The task is to find the pressure at which CsInCl4 (P4_2/nmc) has a mean nearest-neighbour distance of 2.45 Å, within 0.01 Å. Calculations with PBEsol, run in VASP, provide the answer. The available runs cover 0, 2, 4 and 8 GPa and nothing in between.

At 0 GPa, the first calculation yields 2.56 Å. It is known that pressure usually brings the atoms closer together. With the current value too high, the search moves to 2 GPa and obtains 2.52 Å. A linear estimate based on the last two runs lands at about 5.5 GPa, so the next run uses 4 GPa, the nearest available setting. It gives 2.49 Å. A linear estimate from the last two results points to about 6.7 GPa. We run the nearest available setting, 8 GPa, and get 2.44 Å. This lies close enough to the target to end the search.